Finding the pressure that gives GeSiC2 (P3m1) a wanted lattice parameter c

We want the lattice parameter c of GeSiC2 (P3m1) to come to 20.63 Å, within 0.01 Å, by changing the pressure. Calculations with r2SCAN in VASP show when it does. The choice is limited to 0, 2, 4 and 8 GPa, the only settings at which runs can be made.

A first run at 0 GPa gives 20.67 Å. So far the result is too high. We know that pressure usually shortens the lattice parameters, so we move to 4 GPa and get 20.55 Å. Draw a straight line through the last two results: it hits the target near 1.3 GPa. The nearest setting we can use is 2 GPa, and it gives 20.61 Å. Here the search ends without a match. The results for 0 GPa and 2 GPa bracket 20.63 Å, but neither is close enough. The best available is 2 GPa, giving 20.61 Å. Straight-line interpolation puts the target at about 1.3 GPa.

The runs described above appear below in the same order as they were made.

| pressure (GPa) | c (Å) |
|---|---|
| 0 | 20.67 |
| 4 | 20.55 |
| 2 | 20.61 |